Picking a candidate from crystals of three elements with a given elastic constant C12

Out of 16 crystals of three elements, the goal is one with an elastic constant C12 of 114.83 GPa, within 6.00 GPa. Candidates are calculated one after another with PET-OMat-S in UPET.

Earlier calculations give the following mean nearest-neighbour distances for the candidates:

```
candidate  structure  mean nearest-neighbour distance (Å)
Ru4SiC3           R3                                2.025
Al4CoRh         R-3m                                2.452
CuAuSn2        P-6m2                                2.677
K8SeS3         Pm-3m                                3.255
NaLi6Sc         R-3m                                2.990
Cd2TeS           R3m                                2.647
Ti3Co4Rh        R-3m                                2.423
ZnCuS2          P3m1                                2.298
MgCd2Ag      Heusler                                2.964
Cd3SeS2         P3m1                                2.588
YSc2N3         P-3m1                                2.311
Zn5Te2S3         R3m                                2.418
TiZnO3           R-3                                1.917
MgZnSe2         P3m1                                2.513
Al4Ni3Cu      P4/mmm                                2.508
Mn3CoN           R3m                                1.790
```

Earlier results for crystals of three elements show that those with a larger mean nearest-neighbour distance mostly have a lower elastic constant C12. That is a useful guide when choosing the next candidate.

Starting with Cd3SeS2, the result is 38.13 GPa.

Too low. A smaller mean nearest-neighbour distance should help, so Ru4SiC3 is next, with a mean nearest-neighbour distance of 2.025 Å, and it gives 112.90 GPa.

So this crystal is the one, found after two runs.